Adjusting biaxial strain in the (0001) plane to reach a set volume per atom for Mo2TeSe2S (P3m1)

Calculations with PBE+D3(BJ) in GPAW serve to determine the biaxial strain in the (0001) plane at which Mo2TeSe2S (P3m1) reaches a volume per atom of 20.231 Å³, within 0.050 Å³. The accessible settings are limited to -1.5, -0.75, 0, +0.75 and +1.5 %, and no intermediate values can be run.

Starting at 0 %, the result is 20.002 Å³. At this stage the value is too low. Given that stretching a crystal usually gives it more volume, +1.5 % is the setting to try next, and it gives 20.469 Å³.

Drawing a straight line through the last two results points to about +0.74 %. At +0.75 %, the nearest setting available, the result is 20.227 Å³. Here the result falls within the tolerance, which concludes the search.